# Locating a target longitudinal speed of sound within crystals that contain nickel

Using the chgnet package and CHGNet 0.3.0, the longitudinal speed of sound is calculated for candidates from a set of 13 crystals that contain nickel, one at a time, until a value within 0.100 km/s of 3.549 km/s is found. The candidates and their volume per atom, as obtained in earlier calculations:

\begin{tabular}{lrr}
\hline
candidate & structure & volume per atom (Å³) \\
\hline
TiNiO3 & R-3 & 10.377 \\
Ni3Cu2SbO8 & R-3m & 10.871 \\
La2CdNiO6 & R-3 & 12.916 \\
FeNi & P4/mmm & 11.190 \\
InNi2AsO6 & R3 & 10.736 \\
Hf2FeNiO6 & R3 & 11.786 \\
Ba4FeNiO8 & Pc & 17.651 \\
K2NiF6 & Fm-3m & 15.370 \\
Cs2NiF6 & Fm-3m & 20.525 \\
NiCu5O8 & R-3m & 10.225 \\
La2NiSnO6 & P2\_1/c & 13.301 \\
CoNiF4 & Cmmm & 11.851 \\
Ca6Ti2CoNiO12 & R32 & 12.275 \\
\hline
\end{tabular}

Among crystals that contain nickel, a larger volume per atom has mostly gone with a lower longitudinal speed of sound in earlier results. The next candidate is chosen on this basis.

Run 1, La2NiSnO6: 5.001 km/s. Since the value exceeds the target, the search moves to a larger volume per atom. Ba4FeNiO8, at 17.651 Å³, gives 3.522 km/s. The result agrees with the target of 3.549 km/s within the tolerance. This crystal is therefore the one sought, found after two runs.